Search for a target formation energy among crystals that contain germanium

Among 11 crystals that contain germanium, one with a formation energy of -1.260 eV/atom within 0.070 eV/atom is sought. Candidates are calculated one after another using MACE-MPA-0 in MACE. From earlier calculations, the candidates have the following values of volume per atom.

| candidate | structure | volume per atom (Å³) |
|---|---|---|
| RuGe | P2_13 | 14.63 |
| NbW2Si5Ge | Cm | 14.09 |
| GeSn8C | Imm2 | 29.43 |
| Si7Ge5 | Cm | 21.51 |
| Ti2GeSnO8 | R3m | 25.18 |
| Si3Ge2 | C2/m | 21.45 |
| GeO2 | Pbca | 10.10 |
| LaGdGe2Sn2 | Pmm2 | 26.65 |
| Zn6GeO7 | C2/m | 10.67 |
| SiGe | Cm | 21.74 |
| GeSn | zinc blende | 28.48 |

The choice of candidates rests on a trend seen in earlier results for crystals that contain germanium, where a larger volume per atom mostly comes with a higher formation energy. The first candidate is NbW2Si5Ge, with a formation energy of -0.330 eV/atom. The value lies above the target. The search therefore moves to GeO2, with a smaller volume per atom of 10.10 Å³, and obtains -1.742 eV/atom. Following a straight line through the two most recent results leads to a volume per atom near 11.46 Å³. The next candidate is therefore Zn6GeO7, at 10.67 Å³, giving -1.308 eV/atom. This crystal thus meets the target of -1.260 eV/atom within the tolerance and ends the search after three runs.